This section determines, by calculation with WC in PySCF, the pressure that gives K2S (antifluorite) a minimum direct gap of 3.03 eV to within 0.03 eV. The structures used here are those obtained earlier by relaxation with PBEsol. At settings other than 0, 1.5, 3 and 6 GPa, no runs could be done.

At 0 GPa, the first calculation yields 2.77 eV. Since the search began at an end of the range and the result there is too low, only one side of the range is left to examine. The calculation at 3 GPa gives 3.25 eV. A straight line through the last two runs reaches the target at about 1.6 GPa. The nearest available setting is 1.5 GPa, which gives 3.03 eV. At 1.5 GPa the value is 3.03 eV, which satisfies the target. In all, three runs were required.